This run series determines the biaxial strain in the (10-10) plane at which the strain normal to the plane of TiIn3O6 (R3) reaches 2.312 %, within 0.200 %. Each run is a PBE calculation in Quantum ESPRESSO 7.5. The available settings are limited to -2.4, -1.2, +1.2 and +2.4 %.

The first run is at +1.2 %. It gives −1.033 %. The value so far is too low. Since a crystal that is stretched in a plane usually gets thinner across it, the next setting is taken from the side this points to. That setting is −1.2 %. It gives 1.136 %. A straight line through the last two runs reaches the target at about −2.5 %. The nearest available setting is −2.4 %. The run at −2.4 % gives 2.351 %. The result is close enough to the target. The search finishes after three runs.

The runs described above are listed below in chronological order.

\begin{tabular}{lr}
\hline
strain (\%) & normal strain (\%) \\
\hline
1.2 & -1.033 \\
-1.2 & 1.136 \\
-2.4 & 2.351 \\
\hline
\end{tabular}